Using PBE in GPAW, the ionisation energy is calculated for candidates from 14 films that contain antimony in turn until one lies within 0.060 eV of 5.082 eV. For each candidate, the mean nearest-neighbour distance from earlier calculations is given below.

```
candidate            crystal structure                    film  mean nearest-neighbour distance (Å)
BaCdSbF(100)                    P4/nmm                   7.0 Å                               2.7180
AlGa2Sb3(100)                    I-4m2                   8.8 Å                               2.6776
AlIn2Sb2As(11-20)                 P3m1                   4.5 Å                               2.6450
Al3Ga3Bi2SbAs3(010)                 Cm                  12.8 Å                               2.5512
AlGa2Sb2As(100)                   Imm2                   4.3 Å                               2.5467
Ga5Sb2As3(100)                      C2                  14.1 Å                               2.5573
In2SbP(11-20)                     P3m1                   6.7 Å                               2.6306
Li3Sb(110)                       Fm-3m                   4.6 Å                               2.6514
Ga3Sb2As(100)                     Imm2                   8.6 Å                               2.5522
Al2GaSbAs2(100)                  I-4m2                   8.4 Å                               2.5096
AlSb(110)                  zinc blende                  17.6 Å                               2.6829
Al6SbAs4P(010)                      Cm                   6.1 Å                               2.4546
Sr3Ca6BiSb2P3(110)                   –  9 Å, Sb at the surface                               2.9197
Ga5Sb4As(100)                     Imm2                   6.5 Å                               2.6085
```

The candidates are films that contain antimony. For such films that contain antimony, earlier results link a larger mean nearest-neighbour distance with a lower ionisation energy in most cases. The choice relies on this link.

1. For the first candidate, Al3Ga3Bi2SbAs3(010), the ionisation energy comes out as 4.459 eV.
2. Below target. Next is Al6SbAs4P(010), chosen for its smaller mean nearest-neighbour distance (2.4546 Å), with the result 5.106 eV.

This is within the tolerance. The search ends after two runs with this crystal.